At which biaxial strain in the (001) plane does the c-axis Drude plasma energy of Nb (bcc) come to 9.24 eV, within 0.01 eV? Calculations with PBE in FLEUR answer this. Before these calculations, a relaxation with r2SCAN fixed the crystal structures. Only the settings -3, -1.5, +1.5 and +3 % are available for this search.

The initial setting is -1.5 %, and the result is 9.09 eV. Too low so far. Since one run cannot show the direction, the search tries +3 % next, which gives 9.24 eV. With this result inside the tolerance, the search concludes after two runs.